Among 14 crystals that contain copper, the one sought has a density of 7.630 g/cm³, allowing 0.200 g/cm³. Its density is obtained candidate by candidate with PET-MAD-S 1.6 in UPET.

For every candidate the mean atomic mass is already available:

| candidate | structure | mean atomic mass (u) |
|---|---|---|
| MgCu7Se2S6 | P3m1 | 51 |
| Cu2HN | R3m | 36 |
| LaCu2Ge2 | I4/mmm | 82 |
| La4Cu2AgHgSb8 | I-42m | 123 |
| TaCu3S4 | I-42m | 62 |
| Mg2Cu4Se3S3 | P3m1 | 53 |
| NaCuI2 | P4/mmm | 85 |
| LiCu3Sn2 | P-3m1 | 72 |
| CuAg | R-3m | 86 |
| TaCu | WC type | 122 |
| YVCu2Si4 | P4mm | 47 |
| TiCdCu2S4 | I-42m | 52 |
| Cu6SiSn | Pmm2 | 66 |
| CaCu5 | F-43m | 60 |

Within crystals that contain copper, earlier results link a higher mean atomic mass to a higher density in most cases, which guides the choice of candidates.

The search opens with YVCu2Si4, whose density comes out as 5.228 g/cm³.

With the result too low, LiCu3Sn2 is chosen for its higher mean atomic mass of 72 u. It returns 6.711 g/cm³.

From a linear estimate the target lies near a mean atomic mass of 87 u. Among the candidates left, CuAg at 86 u is closest. It returns 9.779 g/cm³.

The last two points, taken on a straight line, suggest a mean atomic mass of about 76 u. The best remaining match is LaCu2Ge2, with 82 u, and its result is 7.624 g/cm³.

The search ends here, since this crystal meets the target of 7.630 g/cm³.